At which biaxial strain in the (100) plane does the in-plane stress of PbTiO3 (P4mm) reach 2.2 GPa, within 0.2 GPa? I answer this question with calculations using PBEsol in GPAW 26.7.0. The available data are limited to the settings -1.5, -0.75, +0.75 and +1.5 %.

I started the search at -1.5 %, where the value comes out as -2.7 GPa. It is known that more stretching needs more tensile stress. With the current value too low, this points me towards +0.75 %, where the result is 1.1 GPa.

On a linear estimate from the last two runs, the target lies at about +1.40 %. The next run was therefore at +1.5 %, which is as close as the settings allow, and it gives 2.1 GPa. This lies within the tolerance of the target, so I end the search here, after three runs.